**On the strain along [100] under uniaxial stress needed for a given transverse strain in In2AsP (Cm)**

The question here is the strain along [100] under uniaxial stress at which In2AsP (Cm) attains a transverse strain of 0.6 %, within 0.1 %, and it is answered by calculations with PBE in VASP. Runs could be performed at -2, -1, +1 and +2 % and at no other settings.

The search begins at +2 %, which gives −0.5 %. The value so far was too low. Since a crystal that is stretched in one direction usually shrinks across it, the next run moved to +1 %, which gave −0.3 %. Further along, at −1 %, the value becomes 0.3 %, the previous step having been too short. On a straight line through the two latest results, the target falls at about −2.0 %, and the run at −2 %, the nearest available setting, gives 0.6 %. The result falls within the tolerance, which concluded the search.